The aim here is to find at which biaxial strain in the (001) plane the volume per atom of Re3S4Cl (P-1) comes to 20.00 Å³, within 0.07 Å³. I answer this with PBE+D3(BJ) calculations in VASP 6.6.1. Calculations can be carried out only at the following settings: -3, -1.5, 0, +1.5 and +3 %.

The first run, at 0 %, gave 20.15 Å³.

It is known that stretching a crystal usually gives it more volume. As my value so far was too high, I moved to -3 %, where the calculation gave 19.44 Å³.

I next ran at -1.5 %, between -3 % and 0 %, whose results bracket the target. This gave 19.79 Å³.

For the adjacent settings -1.5 % and 0 %, the results enclose 20.00 Å³ but remain outside the tolerance. I found the closest agreement for 0 %, with 20.15 Å³. Linear interpolation between -1.5 % and 0 % suggests that the target corresponds to about -0.6 %.